# Search over pressure for a target density of Te (Pm-3m)

For Te (Pm-3m), the question was at which pressure its density would equal 6.976 g/cm³, within 0.020 g/cm³. It was answered with PBEsol calculations run in Quantum ESPRESSO. Only 0, 1.5, 3 and 4.5 GPa were available as settings for the runs.

A first run was made at 3 GPa, giving 7.122 g/cm³. At this point the result was too high. It is known that pressure raises the density, so the search moved to 0 GPa. This gave 6.807 g/cm³. From the last two runs, a linear estimate placed the target near 1.6 GPa. The closest setting that could be used was 1.5 GPa, where the value was 6.971 g/cm³. That value was close enough to 6.976 g/cm³, and the search stopped there, having taken three runs.